Finding the biaxial strain in the (001) plane that gives TaNb3As2P2 (Cm) a chosen mean nearest-neighbour distance

At what biaxial strain in the (001) plane does the mean nearest-neighbour distance of TaNb3As2P2 (Cm) come to 2.560 Å, within 0.001 Å? To answer this, we carried out r2SCAN calculations with VASP 6.6.1. Only the settings 0, +0.75, +1.5 and +2.25 % are accessible in these calculations.

The first run, at 0 %, gives 2.554 Å. Our value is too low. We know that stretching a crystal usually moves its atoms apart, so the next setting to try is +0.75 %, and it yields 2.560 Å. This is within the tolerance, so the search is complete.